## Which thickness of a hydrogen-capped film with (10-10) faces gives Si3Sn (P-3m1) the ionisation energy we want?

At which thickness of a hydrogen-capped film with (10-10) faces does the ionisation energy of Si3Sn (P-3m1) reach 4.27 eV, within 0.03 eV? I answer this with PBE calculations in GPAW. Runs are available at 3.5, 7, 10.5 and 14 Å and at no other setting.

My first run, at 3.5 Å, gives 4.70 eV. Because the first setting was already the last one available in its direction, a value that is too high leaves me with one side to search. I pick 10.5 Å and obtain 4.26 eV. Close enough: the search finishes here, after two runs in total.